Searching among crystals that contain carbon for a given elastic constant C11

Here we search 15 crystals that contain carbon for an elastic constant C11 of 474 GPa, allowing 20 GPa either way. Every calculation is a MACE-MPA-0 run in MACE, made for one candidate before moving on. From earlier calculations, the formation energy of each candidate is already known, as listed below.

\begin{tabular}{lrr}
\hline
candidate & structure & formation energy (eV/atom) \\
\hline
TiTaSiC & R3m & -0.61 \\
Zr3Ta5C8 & R-3m & -0.78 \\
HfTa6SiC4 & P-6m2 & -0.52 \\
Si5Ge2C3 & R3m & 0.38 \\
HfNb2CN2 & I4mm & -1.17 \\
HfTaNb2C3 & R3m & -0.64 \\
Na4Tl2SeC & R-3m & 0.15 \\
MgTiCo6C2 & P4/mmm & -0.18 \\
Ta4NbVC2N4 & P3m1 & -0.75 \\
HfTiMo2CN3 & P3m1 & -0.69 \\
HfTaC2 & P4/nmm & -0.86 \\
TaNb2VC3 & R3m & -0.55 \\
Ti2VC3 & I4/mmm & -0.75 \\
Ta3W3C4 & P3m1 & -0.26 \\
TaNb3P3C & R3m & -0.59 \\
\hline
\end{tabular}

Among crystals that contain carbon, a higher formation energy has mostly gone with a lower elastic constant C11 in earlier results, and this guides which candidate to try. The first candidate is TiTaSiC, whose elastic constant C11 comes out at 291 GPa. The result is below the target. The next candidate should have a lower formation energy, and HfNb2CN2, at -1.17 eV/atom, gives 498 GPa. Since the value is too high, we choose HfTaC2, with a higher formation energy of -0.86 eV/atom, and obtain 632 GPa. The value for HfTaC2 lies further from the target than before. The formation energy is evidently not all that counts, and we proceed. Since the value is too high, we choose HfTaNb2C3, with a higher formation energy of -0.64 eV/atom, and obtain 452 GPa. A linear estimate from the last two results points to a formation energy of roughly -0.67 eV/atom. Among those not yet tried, HfTiMo2CN3 lies nearest with -0.69 eV/atom, and we obtain 460 GPa. This is the crystal that meets the target of 474 GPa, and we stop after five runs.